# Finding the strain along [110] under uniaxial stress that gives BP (zinc blende) the wanted minimum direct gap

To find at which strain along [110] under uniaxial stress the minimum direct gap of BP (zinc blende) comes to 3.22 eV, within 0.02 eV, we ran calculations with WC in Elk 10.4.9. The crystal structures had been relaxed with PBEsol before these calculations were run. The available settings are limited to -1.5, -1, -0.5 and 0 %, and no runs are possible between or beyond them.

At 0 %, the first calculation gives 3.41 eV.

The starting setting sat at the edge of what is available, and the value it produced is too high. That leaves only settings on one side. Running −1 % next gives 3.25 eV.

The result moved toward the target but did not reach it. Continuing in the same direction, the run at −1.5 % gives 3.17 eV.

No available setting meets the tolerance. The target of 3.22 eV lies between the results for the neighbouring settings −1.5 % and −1 %, but neither result is close enough. The nearer one is −1 %, at 3.25 eV. A straight line between the two results reaches 3.22 eV at about −1.19 %.